The question addressed here is which of 13 crystals of space group P-3m1 has a minimum direct gap of 1.5 eV, within 0.1 eV. The minimum direct gap is calculated with PBEsol in VASP, one candidate at a time.

The formation energy of each candidate is known from earlier calculations and is listed below.

\begin{tabular}{lr}
\hline
candidate & formation energy (eV/atom) \\
\hline
YGa5N6 & -0.382 \\
K3Cr2AgO8 & -1.829 \\
Y2SO2 & -3.319 \\
BaHfN2O8 & -1.447 \\
Cs2AlCuCl6 & -1.584 \\
ZrPb2O6 & -1.719 \\
CaAl2C2 & -0.256 \\
ScAl2InO6 & -2.878 \\
Cs3Bi2Br9 & -1.393 \\
BaZn2F6 & -2.659 \\
Rb2CuAsCl6 & -1.191 \\
Cs3BrCl2 & -1.957 \\
Cs3P2Cl9 & -1.317 \\
\hline
\end{tabular}

In earlier results for crystals of space group P-3m1, the formation energy and the minimum direct gap mostly move in opposite directions: a higher formation energy goes with a smaller minimum direct gap. This is used to select candidates.

For Cs3P2Cl9, the first candidate, the calculated minimum direct gap is 2.0 eV. Since the value is too high, a candidate with a higher formation energy follows, namely Rb2CuAsCl6 with -1.191 eV/atom. The calculation gives 1.5 eV. This crystal is therefore the one sought, and the search ends.